Goal: a distance to the site's neighbours of 2.7806 Å ± 0.0004 Å for InSb (wurtzite), by varying the share of In replaced by Cd. Calculations: PBEsol, the unnamed code. The calculations can be run at 0, 4.17, 6.25 and 12.5 % and at no other setting.

The run at 12.5 % comes out at 2.7738 Å. Since the first run, at an end setting, already gave a value that is too low, only one side is left. Next: 4.17 %, giving 2.7815 Å. The results at 4.17 % and 12.5 % bracket the target, so 6.25 % is tried next: 2.7806 Å. This lies within the tolerance. Done after three runs.